# A search through crystals that contain gallium for a wanted minimum direct gap

To find the crystal among 11 crystals that contain gallium whose minimum direct gap is 3.11 eV, within 0.10 eV, the candidates were calculated one by one with CP2K 2026.2 at the LDA level. These calculations start from crystal structures which had been relaxed with r2SCAN beforehand.

For each candidate, the mean atomic mass is already known, as shown in the table below.

| candidate | structure | mean atomic mass (u) |
|---|---|---|
| AlGa3SbAs3 | Cm | 72.8 |
| YScGaN3 | Imm2 | 40.9 |
| Sc3Ga3In2N8 | Pm | 42.9 |
| MgAl2Ga2CdO8 | Imm2 | 32.7 |
| Al3Ga3In2N8 | Pm | 39.5 |
| LaGaO3 | R-3c | 51.3 |
| GaIn5P6 | P-4m2 | 69.1 |
| ScAl4Ga3N8 | Cm | 29.6 |
| Al2GaN3 | C222 | 27.6 |
| Sc2AlGaO6 | P-6m2 | 28.3 |
| Zn3GaInO6 | R3m | 43.3 |

Previous results for crystals that contain gallium reveal a tendency for a higher mean atomic mass to accompany a smaller minimum direct gap, and the candidates were chosen with this in mind.

Starting with Al2GaN3, the minimum direct gap comes out as 3.33 eV. Since the result is too high, I chose a crystal with a higher mean atomic mass next, namely ScAl4Ga3N8 (29.6 u), and it gives 3.10 eV. That is within the tolerance, which identifies this crystal as the one being searched for.